The biaxial strain in the (001) plane at which the minimum direct gap of BaSn2PbO6 (Amm2) reaches 3.254 eV, within 0.020 eV, is sought by calculations with HSE06 in VASP. Relaxation of the structures had been carried out beforehand with PBEsol. No settings other than -1, -0.5, 0, +0.5 and +1 % were considered in the runs.

At 0 %, the first run yields 3.398 eV. With the value too high and only one run available, the direction is unknown. A second run is therefore made at -1 %, giving 3.530 eV. A linear estimate from the last two runs places the target at about +1.09 %, so the nearest available setting, +1 %, is used. It gives 3.187 eV. Linear estimation from the last two results gives about +0.61 %. At +0.5 %, the nearest setting available, 3.305 eV is obtained. The search ends without a match. Between the adjacent settings +0.5 % and +1 % the target of 3.254 eV is crossed, but both results are outside the tolerance. The nearest is +0.5 % with 3.305 eV, and interpolation suggests about +0.72 %.